Finding the biaxial strain in the (100) plane that gives SiH9C3Cl (P2_1/m) its target minimum direct gap

This search fixes the biaxial strain in the (100) plane for which SiH9C3Cl (P2_1/m) reaches a minimum direct gap of 7.272 eV, give or take 0.004 eV. Calculations: HSE12s, VASP. The structures come from an earlier relaxation with HSE06+D3, a different method from the one used here. We can run the calculations only at 0, +1, +2 and +3 %.

At 0 % the calculation returns 7.322 eV. The first run sits at an end of the available settings and comes out too high. That leaves settings on one side only. Next is +2 %, which gives 7.273 eV. This meets the target of 7.272 eV, so no further runs are needed.